## Tuning the volume per atom of HfS2 (CdI2 type) through the biaxial strain in the (0001) plane

Target: a volume per atom of 21.487 Å³ for HfS2 (CdI2 type), within 0.040 Å³. The biaxial strain in the (0001) plane is varied in PET-OMat-S+D3(BJ) runs with UPET 0.3.1. Runs are possible only at -0.8, 0, +0.8 and +1.6 %.

The search starts at +1.6 %, which gives 22.027 Å³.

Stretching a crystal usually gives it more volume. With the current value too high, the next setting is 0 %, which yields 21.497 Å³.

The result is within tolerance, which ends the search after two runs.